**Finding a target band gap among crystals that contain indium**

Our goal is a band gap of 0.8 eV, within 0.1 eV, and the candidates are 8 crystals that contain indium. Each is calculated separately with r2SCAN+rVV10 using VASP 6.6.1. The structures used here were not relaxed with the same method but had been relaxed beforehand with PBEsol.

Below, the candidates are listed together with their mean atomic mass, which is already known.

| candidate | mean atomic mass (u) |
|---|---|
| InBP2 (P3m1) | 46.9 |
| AlInO3 (P6_3/mmc) | 38.0 |
| ScInSi2O7 (C2) | 29.8 |
| RbInH4 (I-4m2) | 34.1 |
| GaInAs2 (P-4m2) | 83.6 |
| MgIn4CdO8 (F-43m) | 51.7 |
| GaInN2 (P3m1) | 53.1 |
| AlIn2As3 (Imm2) | 80.2 |

In earlier results for crystals that contain indium, a higher mean atomic mass has mostly been accompanied by a smaller band gap. We use this trend to decide which of the candidates to examine.

For the first candidate, ScInSi2O7, the band gap is found to be 4.2 eV. Being above the target, the result points toward a higher mean atomic mass, so we calculate AlIn2As3 (80.2 u) and find 0.8 eV. With that, the search is over, since this crystal matches the target within the tolerance after two runs.